Among 10 silicon-doped crystals that contain nitrogen, one is sought with a change in volume per atom of 3.02 %, within 0.20 %. Since each change in volume per atom must be calculated with PBEsol in VASP 6.6.1, the candidates are taken one by one. Earlier calculations give the distance to the site's neighbours for each candidate, as shown below.

| candidate | crystal structure | defect | mean distance to neighbours (Å) |
|---|---|---|---|
| ScAl5N6 | Cm | Si-doped, cell of 36 atoms | 2.329 |
| Al2GaInN4 | P3m1 | Si-doped, cell of 32 atoms | 1.803 |
| ScGaInN3 | P3m1 | Si-doped, cell of 24 atoms | 2.029 |
| TiMoCN | P3m1 | Si-doped, cell of 32 atoms | 2.365 |
| TiW3C2N2 | P3m1 | Si-doped, cell of 32 atoms | 2.308 |
| GaAlN2 | Pmc2_1 | Si-doped, cell of 32 atoms | 1.786 |
| SrMg2N2 | P4mm | Si-doped, cell of 40 atoms | 2.737 |
| Sc2AlInN4 | I4/mmm | Si-doped, cell of 32 atoms | 2.425 |
| V3Ga3N8 | Pm | Si-doped, cell of 28 atoms | 1.851 |
| Ga3InN4 | P3m1 | Si-doped, cell of 32 atoms | 1.807 |

In earlier results for silicon-doped crystals that contain nitrogen, the distance to the site's neighbours and the change in volume per atom mostly rise together: a larger distance to the site's neighbours goes with a larger change in volume per atom. This is used to select the next candidate.

The first candidate is Si-doped Sc2AlInN4, and its change in volume per atom comes out as 5.19 %. Too high. We move to a smaller distance to the site's neighbours and take Si-doped ScGaInN3, whose distance to the site's neighbours is 2.029 Å. The result is -1.14 %. A linear estimate from the last two results suggests a distance to the site's neighbours of about 2.289 Å. The closest remaining candidate is Si-doped TiW3C2N2, at 2.308 Å, which yields 3.06 %. This agrees with the target of 3.02 % within the tolerance, which identifies the crystal sought after three runs.